The question for GaInP2 (R3m) is which biaxial strain in the (10-10) plane gives a minimum optical phonon frequency of 50.13 cm⁻¹ within 0.70 cm⁻¹. Runs with GFN1-xTB in tblite settle it. The available runs cover -3.6, -2.4, -1.2 and 0 % and no other settings.

We start at -2.4 % and obtain 45.89 cm⁻¹. Too low, but a single run does not tell us the direction. At 0 % the result is 53.82 cm⁻¹. Drawing a straight line through the last two points gives about -1.1 %. The nearest setting we can use, -1.2 %, yields 50.23 cm⁻¹. With this, the target is met and the search is complete.

The runs from this report are summarised below in the order they were made.

| strain (%) | min. optical phonon at Γ (cm⁻¹) |
|---|---|
| -2.4 | 45.89 |
| 0 | 53.82 |
| -1.2 | 50.23 |